Our task is to find, among 14 crystals of space group Pmm2 that contain sulfur, a crystal whose formation energy equals −1.4377 eV/atom within 0.0300 eV/atom. Calculations with r2SCAN in GPAW are carried out for one candidate at a time. The table below gives the mean atomic mass of every candidate, which is known beforehand.

| candidate | mean atomic mass (u) |
|---|---|
| Cd4Hg4Te6SeS | 133.0 |
| Be3HgSe2S2 | 56.2 |
| InCuSeS | 72.3 |
| MgCdHg2S4 | 83.3 |
| Cd3HgSe2S2 | 95.0 |
| HgSnTeS | 119.7 |
| Cd2Ge2Te2SeS | 92.0 |
| Zn4SeS3 | 54.6 |
| AlCuSeS | 50.4 |
| MgPbSeS | 85.6 |
| Pb8Se5S3 | 134.3 |
| Mg3ZnSeS3 | 39.2 |
| Hg8Te6SeS | 155.1 |
| SnPb3Se2S2 | 120.3 |

Among crystals of space group Pmm2 that contain sulfur, a higher mean atomic mass has mostly gone together with a higher formation energy in earlier results. We use this tendency to choose among the candidates.

The first candidate is HgSnTeS. Its formation energy comes out as −0.2067 eV/atom.

As the result is too high, we proceed to AlCuSeS, whose mean atomic mass of 50.4 u is lower. The calculation gives −0.8521 eV/atom.

Too high a value calls for a lower mean atomic mass. The next candidate is Mg3ZnSeS3, at 39.2 u, and it yields −1.4341 eV/atom.

This meets the requirement, and the search is complete after three runs.